For Ta2C (CdI2 type) we seek the biaxial strain in the (0001) plane that brings its minimum optical phonon frequency to 118 cm⁻¹, allowing a tolerance of 1 cm⁻¹. The calculations are run with PET-MAD-S 1.6 in UPET. It should be borne in mind that the computations are limited to -2.4, -1.2, 0, +1.2 and +2.4 %.

A first calculation at 0 % yields 109 cm⁻¹. The result falls short of the target, and one run gives no sense of direction, so the next trial is at -1.2 %. It returns 113 cm⁻¹. From a linear estimate, about -2.7 % should hit the target. The closest available setting is -2.4 %, and its result is 118 cm⁻¹. The run at -2.4 %, giving 118 cm⁻¹, satisfies the condition, and the search ends after three runs.